### Volume per atom among crystals that contain phosphorus

The target is a volume per atom of 27.62 Å³, within 0.60 Å³, among 10 crystals that contain phosphorus. Each candidate is calculated in turn with MACE-MPA-0, using MACE. Known values of mean atomic mass for all candidates are listed below.

```
candidate,mean atomic mass (u)
AlGaIn2AsP3 (Amm2),62
Ga2PN (Pmn2_1),46
B3SbP2 (I-4m2),36
In5AsP4 (Imm2),77
MoP2 (Cmc2_1),53
Al8Bi3Sb3P2 (P3m1),79
LaFe4P12 (Im-3),43
In5As4P (Imm2),90
Al6InSb5P2 (R3m),68
In8As7P (I-42m),92
```

Among crystals that contain phosphorus, a higher mean atomic mass has mostly gone with a larger volume per atom in earlier results, and the search uses this to choose.

The search opens with Ga2PN, whose volume per atom comes out as 16.04 Å³.

With the result too low, Al8Bi3Sb3P2 is chosen for its higher mean atomic mass of 79 u. It returns 28.61 Å³.

From a linear estimate the target lies near a mean atomic mass of 76 u. Among the candidates left, In5AsP4 at 77 u is closest. It returns 27.23 Å³.

Here the crystal that was looked for is found, and no further candidates are needed.